Which of 8 crystals of space group P3m1 has a minimum direct gap of 2.03 eV, within 0.08 eV? The minimum direct gap is calculated with MGGAC in VASP, one candidate at a time. The crystal structures were relaxed beforehand with r2SCAN.

The table lists the known mean atomic mass of each candidate.

```
candidate  mean atomic mass (u)
GaAl3N4                   25.84
Al5InP6                   36.30
Cd3Te2S                  104.08
Y2AlInN4                  46.96
Al5InSb6                  81.69
Zn3Te2S                   80.57
Al5InAs6                  58.27
ScAl3N4                   22.74
```

The choice draws on earlier results for crystals of space group P3m1: there, a higher mean atomic mass usually comes with a smaller minimum direct gap.

1. The search starts with ScAl3N4, which gives 3.55 eV.
2. Above the target. Next is Al5InAs6, whose mean atomic mass is higher at 58.27 u, giving 2.31 eV.
3. Since the result lies above the target, Zn3Te2S comes next, with a higher mean atomic mass of 80.57 u. Its value is 1.43 eV.

After three runs, the search stops without a result. The results and the search rule place the wanted mean atomic mass between 58.27 u and 80.57 u. None of the untried candidates lies in this interval. The nearest value came from Al5InAs6: 2.31 eV.